**A search among crystals of three elements for a chosen maximum atomic spin moment**

The task: among 11 crystals of three elements, find one with a maximum atomic spin moment of 3.678 μB, within 0.100 μB. Each candidate is calculated in turn with LDA in CP2K. All structures come from an earlier relaxation with PBEsol. We start from earlier calculations. They give the following density of states near the Fermi level for the candidates.

```
candidate	DOS within 0.2 eV of the Fermi level (states/eV per atom)
V2SeO2 (I4_1md)	0.88
VMnAs (P4/nmm)	1.08
CrNiAs2 (P-3m1)	0.82
NaNiO2 (R-3m)	0.56
NiSbO3 (R3c)	0.45
KCrF3 (cubic perovskite)	0.18
CoCu2Ag (P3m1)	1.32
CrMoSi2 (P2_1)	0.78
VMnB2 (Amm2)	0.65
TiVO4 (Cmmm)	0.47
MnCoO3 (R-3)	0.68
```

Among crystals of three elements, a higher density of states near the Fermi level mostly goes with a smaller maximum atomic spin moment. Earlier results show this. We use it to pick the next candidate. Candidate one is TiVO4. Its calculated maximum atomic spin moment is 0.997 μB. The value is below the target. Next is KCrF3, with a lower density of states near the Fermi level of 0.18 states/eV per atom. It gives 3.986 μB. Above target, so the search turns to a higher density of states near the Fermi level. NiSbO3 has 0.45 states/eV per atom and gives 1.360 μB. After three runs, no match has turned up. The guiding rule, together with these results, places the wanted density of states near the Fermi level between 0.18 states/eV per atom and 0.45 states/eV per atom. No candidate left to try lies inside that window. Of all the crystals computed, KCrF3 came nearest, with 3.986 μB.